### Pressure as a control parameter for the volume per atom of BaSi (Cmcm)

The aim was to identify the pressure at which BaSi (Cmcm) has a volume per atom of 30.339 Å³, within 0.080 Å³. To this end, SevenNet-l3i5 calculations were carried out with SevenNet 0.13.0. No runs are possible at settings other than 0, 0.5, 1 and 1.5 GPa.

At 0.5 GPa, a value of 31.356 Å³ was obtained.

The value obtained so far was too high. Since pressure lowers the volume per atom, the search moved to 1.5 GPa, which gave 30.372 Å³.

This is within the tolerance, and the search was therefore ended.